The task is to find one of 15 crystals of space group R3 that contain oxygen whose longitudinal speed of sound is 6.967 km/s, within 0.100 km/s. The longitudinal speed of sound is obtained from calculations with SevenNet-l3i5 in SevenNet 0.13.0, made for a single candidate at a time.

As a starting point, the following table lists the volume per atom for each candidate, as known from earlier calculations.

| candidate | volume per atom (Å³) |
|---|---|
| LuAl4In3O12 | 10.51 |
| In2GeSnO6 | 13.25 |
| Ti2FeNiO6 | 10.62 |
| Ti3AlO6 | 10.12 |
| VAl6GaO12 | 9.18 |
| MgIn2GeO6 | 11.51 |
| Cd2GeSnO6 | 11.89 |
| ScHfTiCuO6 | 11.76 |
| YGa2InO6 | 11.98 |
| Al3GaO6 | 9.06 |
| Y3Al4GaO12 | 10.33 |
| ZnCdGeSnO6 | 11.92 |
| TiMn2SnO6 | 11.89 |
| Y2ScAlO6 | 12.44 |
| Li2SnTeO6 | 10.78 |

Earlier results for crystals of space group R3 that contain oxygen show that those with a larger volume per atom mostly have a lower longitudinal speed of sound. This guides the choice among the candidates.

We begin with Li2SnTeO6, for which the calculation gives 6.432 km/s. Being too low, this points towards a smaller volume per atom. The candidate Y3Al4GaO12, with a volume per atom of 10.33 Å³, gives 7.355 km/s. Joining the last two results by a straight line suggests a volume per atom of about 10.52 Å³ for the target. Among the crystals not yet calculated, LuAl4In3O12, with 10.51 Å³, lies nearest, and its result is 6.640 km/s. Taken together, the results so far and the rule that guided the search place the wanted crystal at a volume per atom between 10.33 Å³ and 10.51 Å³. None of the candidates not yet computed falls within that interval, so the search ends here without a match. The closest result was that of LuAl4In3O12, at 6.640 km/s.